The aim is to find the pressure at which CaMg2Sb2 (P-3m1) has an entropy at 298 K of 35.55 J/(K·mol of atoms), within 0.30 J/(K·mol of atoms). The runs use PET-OMAD-S in UPET. Runs can be made at 0, 2, 4, 6 and 8 GPa only.

The first run is made at 4 GPa. The result is 33.64 J/(K·mol of atoms). The value is below the target. The direction is not yet known, so a second run follows at 0 GPa. The result is 36.25 J/(K·mol of atoms).

The last two runs define a straight line. It meets the target at about 1.1 GPa. The next run is at 2 GPa, the nearest setting. The result is 34.81 J/(K·mol of atoms). Between the neighbouring settings 0 GPa and 2 GPa, the result crosses the target of 35.55 J/(K·mol of atoms). Both results remain outside the tolerance. Of the two, 0 GPa comes closest, with 36.25 J/(K·mol of atoms). By a straight line, the target would be reached at about 1.0 GPa.